**Search over strain along [001] under uniaxial stress for a target transverse strain of MoSiGe (I4mm)**

Target: transverse strain of MoSiGe (I4mm) equal to −0.13 %, within 0.03 %. The strain along [001] under uniaxial stress needed is found from LDA calculations in VASP 6.6.1. No settings other than -1.5, -0.75, +0.75 and +1.5 % can be run.

At −1.5 %, 0.30 % is obtained.

The value so far is too high. Since a crystal that is stretched in one direction usually shrinks across it, the next setting was taken on the side this indicates: +0.75 %, which gave −0.14 %. This is within the tolerance, and the search ends.